The goal is the strain along [0001] under uniaxial stress at which GaInN2 (R3m) has a Poisson's ratio of 0.296, to within 0.001. Runs use PBEsol in Quantum ESPRESSO 7.5. Runs are only possible at the settings -1.5, 0, +1.5 and +3 %.

The search begins at 0 %, with a result of 0.304.

The result lies above the target. To find the direction, a second run at +3 % follows, giving 0.287.

A straight line through the last two runs reaches the target at about +1.4 %. The nearest available setting is +1.5 %, which gives 0.296.

That meets the target of 0.296: at +1.5 %, the result is 0.296, after three runs.